**Locating the strain along [110] under uniaxial stress at which Pb4Te3Se (Pm-3m) reaches a set transverse strain**

At which strain along [110] under uniaxial stress does the transverse strain of Pb4Te3Se (Pm-3m) reach -0.6 %, within 0.1 %? We answer this with LDA calculations in CP2K 2026.2. We can run the calculation at -2, -1, +1 and +2 %, but not at any other setting.

At +1 %, the first result is -0.3 %. So far the result is too high. It is known that a crystal that is stretched in one direction usually shrinks across it. This points to +2 % as the next setting, which yields -0.6 %. The result is close enough to -0.6 %, and no further runs are needed.